The aim here is a mean nearest-neighbour distance of 2.5775 Å for HfSeS (P2_1/m), accurate to 0.0006 Å, and the setting to vary is the strain along [001] under uniaxial stress. All runs use r2SCAN+rVV10 in VASP. The calculations are limited to a fixed set of settings, namely -1.6, -0.8, 0, +0.8 and +1.6 %, and no values in between are available.

A first run at 0 % yields 2.5746 Å. The value so far is too low. Since stretching a crystal usually moves its atoms apart, the next setting should lie on the side this indicates, and so we take +0.8 %, which gives 2.5778 Å. This result is within the tolerance, so the search is finished. For exactly 2.5775 Å, interpolation between the runs gives a setting of about +0.725 %.